Reaching a target mean nearest-neighbour distance in Co8SiGe3 (Imm2) by adjusting the pressure

Which pressure gives Co8SiGe3 (Imm2) a mean nearest-neighbour distance of 2.304 Å, within 0.002 Å? Calculations with PBEsol, carried out in VASP, settle this. Runs can be carried out at 0, 4, 8 and 16 GPa, and at no other setting.

At 0 GPa, the first calculation gives 2.316 Å. The value so far is too high. It is known that pressure usually brings the atoms closer together. The next run therefore uses 4 GPa, which gives 2.303 Å. The target of 2.304 Å is thus met within the tolerance. The search ends after two runs.